## Search among crystals that contain silver for a set effective electron mass

This memo tracks a search over 16 crystals that contain silver. Target effective electron mass: 0.713 mₑ, within 0.030 mₑ. Runs use PBEsol in VASP, one crystal at a time. The candidates and their minimum direct gap, as found in earlier calculations, are as follows.

| candidate | minimum direct gap (eV) |
|---|---|
| MgCuAgSiS4 (I-4) | 1.5 |
| AgAsO2 (C2/m) | 2.1 |
| Ag3SbO3 (R3c) | 1.9 |
| AgBiO2 (C2/m) | 1.9 |
| TaNbAg2O6 (R-3) | 1.5 |
| ScAgSe2 (P2_12_12_1) | 0.6 |
| SrAgSBr (P4/nmm) | 1.2 |
| AlAg2BSe4 (I-4) | 1.3 |
| SrAg2Se2 (P-3m1) | 0.4 |
| Zn2InAgS4 (I-42m) | 1.0 |
| MgAg2SiO4 (I-4) | 0.9 |
| Cs2AgAuCl6 (I4/mmm) | 0.6 |
| AgSnBO4 (I-4) | 0.9 |
| AgSbO2 (C2/m) | 1.7 |
| AgBO2 (I-42d) | 1.6 |
| NaAgO (I4/mmm) | 1.4 |

In earlier results for crystals that contain silver, minimum direct gap and effective electron mass mostly rise together. A larger minimum direct gap points to a larger effective electron mass. The next candidate is picked on that basis.

First candidate: TaNbAg2O6. Its effective electron mass is 0.443 mₑ.

The value falls short. A crystal with a larger minimum direct gap should help. Ag3SbO3, at 1.9 eV, gives 1.230 mₑ.

A linear estimate puts the target at about 1.6 eV in minimum direct gap. The nearest candidate left is AgBO2, with 1.6 eV. Result: 0.480 mₑ.

A straight line through the last two results puts the target at a minimum direct gap of about 1.7 eV. Of those left, AgSbO2 comes nearest (1.7 eV). It gives 0.721 mₑ.

That matches the target of 0.713 mₑ. This is the crystal sought.